At which isotropic strain does the band gap of CdSe (wurtzite) reach 0.35 eV, within 0.01 eV? We answered this with calculations using PBE in the unnamed plane-wave code. The available runs are restricted to 0, +0.6, +1.2, +1.8, +2.4 and +3 %, and intermediate settings were not computed.

The first run, at 0 %, gives 0.54 eV. With the first run at an extreme setting giving too high a value, there was only one way to go, and +1.8 % was run next, giving 0.43 eV. A linear estimate from the last two runs points to about +3.11 %. We used +3 %, as near to this as possible, and found 0.35 eV. This is within the tolerance, which ends the search after three runs.